Here it is shown how the biaxial strain in the (001) plane can be found at which the density of MgAgSb (half-Heusler) equals 5.930 g/cm³ to within 0.007 g/cm³. Each run is a calculation with MACE-MPA-0 in MACE. Runs are restricted to a fixed set of settings, namely -1.2, 0, +1.2 and +2.4 %.

To begin with, a calculation is made at +1.2 %. It gives 5.875 g/cm³. A value that is too low has been obtained. As stretching a crystal usually lowers its density, the next run is made at -1.2 %. This run yields 5.950 g/cm³. By a linear estimate through the last two points, about -0.6 % would be needed. The run is therefore made at 0 %, the nearest available setting, and gives 5.915 g/cm³. The target of 5.930 g/cm³ lies between the results for the neighbouring settings -1.2 % and 0 %, but neither result is within the tolerance. No setting meets the target. The closest is 0 %, with 5.915 g/cm³. A straight line between the two results reaches the target at about -0.5 %.